The question here is at which thickness of a film with (11-20) faces the mean nearest-neighbour distance of AuPd (R-3m) reaches 2.776 Å, within 0.001 Å, and we answer it with PBE calculations in VASP 6.6.1. Now, runs can be done at 4.3, 5.7, 7.2 and 8.6 Å, but not at any other setting.

First we try 5.7 Å. That gives 2.772 Å.
That is too low, and from a single run we can't tell which way to move, so the second run goes at 4.3 Å. It gives 2.766 Å.
Since the value moved away from the target, we go to the other side, at 7.2 Å, and the result is 2.776 Å.
That result is within the tolerance, and the search ends.